The task is to find the pressure at which HfTiPb2O6 (P4/mmm) has a volume per atom of 13.33 Å³. A result within 0.03 Å³ counts. We use MACE-MPA-0 in MACE. The answer must come from the settings we can actually run. Those are 0, 2.5, 5 and 10 GPa, and only those.

Our starting point is 5 GPa. There the value is 13.15 Å³.
Physics tells us that pressure lowers the volume per atom. The value is too low, so we step to 2.5 GPa. The result is 13.32 Å³.
That is within the tolerance, so the search ends.